Exercise: at which biaxial strain in the (0001) plane does the Young's modulus of ZnBeS2 (P3m1) reach 118.6 GPa, within 0.9 GPa? We answer this with calculations using PBEsol in Quantum ESPRESSO. Only the following settings can be computed: -3, -1.5, 0, +1.5 and +3 %.

We start at 0 %. The result is 113.9 GPa. We are too low, but one run cannot show the way. The next run is at −3 %. It gives 121.8 GPa. A straight line through the last two runs reaches the target at about −1.8 %. The nearest setting available is −1.5 %. It gives 118.0 GPa. That is within the tolerance, and no further run is needed.